This example shows how to search 9 crystals of space group P-3m1 for a Young's modulus of 72.70 GPa, to within 8.00 GPa, by calculating the Young's modulus of one candidate at a time with WC in SIESTA 5.4.2.

The table below lists the mean nearest-neighbour distance of each candidate, taken from earlier calculations.

```json
[
  {"candidate": "CaMg2Bi2", "mean nearest-neighbour distance (Å)": 3.009},
  {"candidate": "Sr3ZrTi2O9", "mean nearest-neighbour distance (Å)": 2.121},
  {"candidate": "YIn2N3", "mean nearest-neighbour distance (Å)": 2.371},
  {"candidate": "CaMg2As2", "mean nearest-neighbour distance (Å)": 2.736},
  {"candidate": "HgPb2Te3", "mean nearest-neighbour distance (Å)": 3.127},
  {"candidate": "Sn3Te2S", "mean nearest-neighbour distance (Å)": 3.039},
  {"candidate": "Mg3SeO2", "mean nearest-neighbour distance (Å)": 2.303},
  {"candidate": "CaMg2Sb2", "mean nearest-neighbour distance (Å)": 2.935},
  {"candidate": "CdPb2Te3", "mean nearest-neighbour distance (Å)": 3.124}
]
```

Earlier results for crystals of space group P-3m1 show that those with a larger mean nearest-neighbour distance mostly have a lower Young's modulus. We use this to guide our choice.

The search starts with CaMg2Bi2, for which we obtain 60.64 GPa. That falls short of the target, so we choose a candidate with a smaller mean nearest-neighbour distance, namely CaMg2Sb2 at 2.935 Å. The calculation gives 68.48 GPa. The result is near enough to 72.70 GPa, and this crystal is the one we wanted.